Search over biaxial strain in the (001) plane for a target density in FeCoB2 (I-4m2)

Our aim was to locate the biaxial strain in the (001) plane at which FeCoB2 (I-4m2) has a density of 7.33 g/cm³, allowing a deviation of 0.01 g/cm³, and we did this through a series of MACE-MPA-0 calculations in MACE. The set of settings we were able to run comprises -2.25, -1.5, -0.75 and 0 % and nothing else.

The first run, at −2.25 %, gave 7.47 g/cm³. Since stretching a crystal usually lowers its density, and the value found so far was too high, the search shifted to −0.75 %, where the result was 7.33 g/cm³. This lies within the tolerance, so the search ended here after two runs.